# Using the biaxial strain in the (001) plane to reach a target volume per atom for TiO2 (P2_1/c)

Using PBE in SIESTA, we will search for the biaxial strain in the (001) plane at which the volume per atom of TiO2 (P2_1/c) comes to 9.781 Å³, allowing a deviation of 0.020 Å³. In this tutorial, the only settings we can run are -1.6, -0.8, 0, +0.8 and +1.6 %.

At 0 %, the first run comes out at 9.953 Å³.
So far the value is too high. Since stretching a crystal usually gives it more volume, the next setting should lie on the side this points to, so we try −1.6 %. It gives 9.768 Å³.
That is within the tolerance of the target, so the search is finished.